## Finding the pressure at which Ge2SiN4 (Cc) reaches a target volume per atom

At which pressure does the volume per atom of Ge2SiN4 (Cc) reach 10.132 Å³, within 0.040 Å³? This question is answered by calculations with PBEsol in GPAW 26.7.0. Runs are available at 0, 4, 8 and 16 GPa and at no other settings.

The run at 0 GPa serves as a starting point and gives 10.836 Å³. Because the current value is too high and pressure lowers the volume per atom, the setting is moved accordingly. The run at 4 GPa gives 10.644 Å³. From the last two runs, a linear estimate gives about 14.7 GPa. The next run is made at 16 GPa, the setting closest to it, with the result 10.122 Å³. This result lies within the tolerance of the target, and the search ends here.